## Tuning the lattice parameter c of Mg3B2S6 (Pnnm) through the share of B replaced by Al

The question was what share of B replaced by Al brings the lattice parameter c of Mg3B2S6 (Pnnm) to 10.81 Å, give or take 0.03 Å. I searched for the answer with PBE in VASP. Runs are possible only at 0, 25, 50, 75 and 100 %.

My first run, at 100 %, gave 11.19 Å. The value from my first run was too high, and that run had used the last setting available in that direction. That left one side only, so I tried 75 % and got 11.08 Å. From a linear estimate based on the last two results, the target should lie near 14 %. I ran the closest available setting, 25 %, and got 10.80 Å. This meets the target of 10.81 Å within the tolerance, and I ended the search after three runs.

The table below collects the runs described above, in the order in which I made them.

| share replaced (%) | c (Å) |
|---|---|
| 100 | 11.19 |
| 75 | 11.08 |
| 25 | 10.80 |